The task is to find, among 12 crystals of space group Pmmm that contain nitrogen, one with a density of states near the Fermi level of 0.84 states/eV per atom to within 0.02 states/eV per atom. I run PBEsol in VASP for one candidate after another. The mean nearest-neighbour distance of each candidate is known from earlier calculations and is listed below.

| candidate | mean nearest-neighbour distance (Å) |
|---|---|
| InBi3N4 | 2.44 |
| Fe2NClF2 | 1.98 |
| TiNbMo2N4 | 2.12 |
| Ti2Nb2CN3 | 2.15 |
| ZrHfTi2N4 | 2.18 |
| CaZn2SbN | 2.33 |
| Cd2Co3Ni3N2 | 2.04 |
| Mn3Ga2Co3N2 | 2.00 |
| Ti2NClF2 | 2.07 |
| Ti4CN3 | 2.11 |
| Sr2Tl2PN | 2.57 |
| Ti2NbVN4 | 2.08 |

In earlier results for crystals of space group Pmmm that contain nitrogen, the density of states near the Fermi level mostly went down when the mean nearest-neighbour distance went up. This guides the search. For Ti4CN3, the first candidate, the density of states near the Fermi level comes out as 0.39 states/eV per atom. Below the target. A crystal with a smaller mean nearest-neighbour distance comes next, Fe2NClF2 with 1.98 Å, giving 0.83 states/eV per atom. That matches the target of 0.84 states/eV per atom within the tolerance, and I stop after two runs.